Mean nearest-neighbour distance of Bi (Cmce) as a function of biaxial strain in the (100) plane

The aim here is to find the biaxial strain in the (100) plane at which Bi (Cmce) has a mean nearest-neighbour distance of 3.323 Å, within 0.001 Å. The mean nearest-neighbour distance was calculated with PET-OMat-S in UPET. Runs could be performed only at -1.5, -0.75, 0, +0.75 and +1.5 %.

A first run at 0 % gives 3.312 Å. At this point the value is too low. It is known that stretching a crystal usually moves its atoms apart. Following this, we chose +1.5 %, which gives 3.323 Å. With this, the target of 3.323 Å is met within the tolerance, and the search is finished after two runs.